The lattice parameter b of HfNb2N3 (P2/m) is to be brought to 3.120 Å, within 0.002 Å, by a suitable choice of pressure. The calculations use r2SCAN in VASP. The choice is limited to 0, 5, 10 and 15 GPa, since these are the only settings at which runs can be made.

The search starts at 0 GPa, with a result of 3.138 Å. It is known that pressure usually shortens the lattice parameters. As the value obtained so far is too high, the search moves to 10 GPa, and the result there is 3.107 Å. The last two results, joined by a straight line, reach the target at about 5.8 GPa. A run at 5 GPa, the nearest setting, gives 3.121 Å. This is close enough to the target to fall within the tolerance, and the search finishes with three runs.